### Setting thickness of a film with (110) faces so that CdSe (zinc blende) has the wanted band gap

RPBE calculations in Quantum ESPRESSO 7.5 are used to find the thickness of a film with (110) faces at which CdSe (zinc blende) has a band gap of 1.302 eV, to within 0.040 eV. The calculations used structures previously relaxed with PBEsol. Runs are limited to 4.3, 8.6, 12.9 and 17.2 Å.

Run 1 at 17.2 Å yields 1.169 eV. First run at an extreme setting: the value is too low. All remaining settings lie on one side of it. Next is 8.6 Å, with a result of 1.499 eV. The target sits between 8.6 Å and 17.2 Å, so 12.9 Å is next. Result: 1.295 eV. This meets the target within the tolerance, and no further runs are needed.

The runs described so far, in the order they were made:

```
thickness (Å)  band gap (eV)
17.2                   1.169
8.6                    1.499
12.9                   1.295
```